At which share of Zr replaced by Ti does the electronic permittivity of Zr3HfO8 (P-4m2) reach 6.72, within 0.10? Calculations with PBE in VASP 6.6.1 answer this. We can compute results at 0, 33.3, 66.7 and 100 %, and at no other setting.

A first run at 100 % gives 7.30.

The search started from an extreme setting. That run gave a value that was too high. All remaining settings therefore lie on one side. The next choice was 66.7 %, which gave 6.74. This is within the tolerance, and the search ends.